**Search among crystals of four elements by elastic constant C13**

Which of 11 crystals of four elements has an elastic constant C13 of 79 GPa, within 2 GPa, is determined by calculating the elastic constant C13 for one candidate at a time with MACE-MPA-0 in MACE 0.3.16. Earlier calculations give the volume per atom of every candidate, as listed in the following table.

| candidate | volume per atom (Å³) |
|---|---|
| SrSc2SnO6 (R3) | 13.372 |
| Mn2GaTlNi4 (R-3m) | 13.473 |
| Ca2GaCuTe4 (I-42m) | 36.368 |
| Mg3Si2GeP6 (P31m) | 22.142 |
| BeHg2SeS2 (P3m1) | 23.273 |
| Mn2GaCo4Si (R-3m) | 11.412 |
| InBSbN (R3m) | 18.064 |
| InNi3CuAg (P3m1) | 13.762 |
| SrTiNi2Sb2 (R3m) | 21.686 |
| Sc2AlInS6 (R3) | 20.595 |
| Mn3Ga2Co6Si (I4/mmm) | 11.559 |

Earlier results for crystals of four elements show that those with a larger volume per atom mostly have a lower elastic constant C13. For crystals of four elements, this is used to guide the choice.

The search starts with InNi3CuAg, which gives 74 GPa. With the result too low, SrSc2SnO6 is calculated next, as its volume per atom of 13.372 Å³ is smaller. The value obtained is 79 GPa. This result is close enough to 79 GPa, and the crystal is taken as the one sought. In total, two runs were made.